Selection among crystals that contain tin by bulk modulus

This section searches 14 crystals that contain tin for a bulk modulus of 60 GPa within 2 GPa, calculating one candidate at a time with LDA in CP2K 2026.2.

The following table lists the candidates together with their formation energy, taken from earlier calculations.

| candidate | structure | formation energy (eV/atom) |
|---|---|---|
| ZnSn3O4 | Pmm2 | -1.32 |
| Si3GeSn2 | Imm2 | 0.11 |
| Ge2Sn2TeSe3 | P4/mmm | -0.21 |
| Si2Ge3Sn | I-4m2 | 0.07 |
| Cs2SnI6 | Fm-3m | -1.31 |
| Ge2Sn | P3m1 | 0.06 |
| SnP | rock salt | -0.02 |
| Sn7TeSe6 | C2/m | -0.36 |
| ZnSnAsP | P3m1 | -0.13 |
| Si5Sn | Imm2 | 0.07 |
| ZnSnSb2 | I-42d | -0.03 |
| La3Sn | Cu3Au type | -0.51 |
| LaSn2Pb | P4/mmm | -0.56 |
| SnPb3Te4 | Pm-3m | -0.33 |

In earlier results for crystals that contain tin, the formation energy and the bulk modulus mostly rise together, a higher formation energy corresponding to a higher bulk modulus. This trend directs the search.

Starting with Cs2SnI6, one obtains 17 GPa. Being below the target, the result points to a crystal with a higher formation energy. For Ge2Sn2TeSe3, with -0.21 eV/atom, the calculation gives 61 GPa. This crystal is therefore the one sought, and the search ends.